Runs with PET-OMat-S in UPET were used to locate the biaxial strain in the (010) plane at which the density of WPb3BrClO5 (Cmcm) equals 7.590 g/cm³ to within 0.006 g/cm³. Runs are restricted to the following settings: -3, -2, -1 and 0 %.

The first run, at −1 %, gives 7.642 g/cm³. So far the value is too high. The next setting follows from the fact that stretching a crystal usually lowers its density, which points to 0 %. Its result is 7.587 g/cm³. That meets the target within the tolerance, and the search ends there.